This search looked for a crystal among 14 crystals of space group Imma with a formation energy of -3.45 eV/atom, within 0.10 eV/atom. The formation energy was computed one candidate at a time, with PBEsol in the unnamed code. From earlier calculations, the volume per atom of every candidate was already known. These values are listed below.

```
candidate	volume per atom (Å³)
Sn3PbSeS3	24.847
YCoNi	14.631
Ta2ZnCdO7	12.311
Na2GaNiF7	12.274
YMnCo	15.185
ZrSi2N4	10.094
BaHfCr2O7	11.702
FeRu2Sn3	18.826
LuMnCo	14.155
WMo	15.512
BaIn2	31.153
YAlO3	10.074
MnCoIr	13.435
LiBiTeO6	15.502
```

The choice was guided by earlier results for crystals of space group Imma, in which a larger volume per atom was mostly found together with a higher formation energy. The first calculation was for BaHfCr2O7, and the result was -2.45 eV/atom. The value was too high. The next candidate therefore had a smaller volume per atom: YAlO3, with 10.074 Å³, which gave -3.40 eV/atom. The result for YAlO3 was -3.40 eV/atom, which met the target of -3.45 eV/atom. The search took two runs.